Matching a required band gap within crystals that contain germanium

The aim is to find which of 11 crystals that contain germanium has a band gap of 1.41 eV, to within 0.07 eV. The band gap is calculated for one candidate at a time with LDA in CP2K 2026.2.

Previously calculated values of the mean nearest-neighbour distance are as follows for each candidate.

```
candidate            mean nearest-neighbour distance (Å)
ZrTiGe2O6 (I4mm)                                   1.936
Si5GeSn2 (P-42m)                                   2.416
CdGeO3 (R-3)                                       1.931
GeSnO3 (Amm2)                                      1.938
GaGe2SbTe5 (P3m1)                                  2.884
Zr3TiNi4Ge4 (P-43m)                                2.451
TiVGe4 (F222)                                      2.551
LaAlGe (P-6m2)                                     2.716
Ge2Sn2Pb3C3 (R3m)                                  2.328
GeO2 (C2)                                          1.718
In4GeO8 (C2/m)                                     1.994
```

Candidates are picked using a trend seen in earlier results for crystals that contain germanium, where a larger mean nearest-neighbour distance mostly goes with a smaller band gap. Starting with Zr3TiNi4Ge4, the result is 0.74 eV. Since this lies below the target, the next candidate is Ge2Sn2Pb3C3, with a smaller mean nearest-neighbour distance of 2.328 Å. It gives 0.00 eV. Against expectation, the value for Ge2Sn2Pb3C3 is further from the target, so the mean nearest-neighbour distance is only part of the picture. As the result is too low, the search moves to a smaller mean nearest-neighbour distance, choosing CdGeO3 (1.931 Å). This gives 1.72 eV. A linear estimate from the last two results points to a mean nearest-neighbour distance of roughly 2.003 Å. The closest remaining candidate is In4GeO8, at 1.994 Å, which gives 1.03 eV. As the result is too low, the search moves to a smaller mean nearest-neighbour distance, choosing ZrTiGe2O6 (1.936 Å). This gives 1.41 eV. This is the crystal being sought, so the search ends here.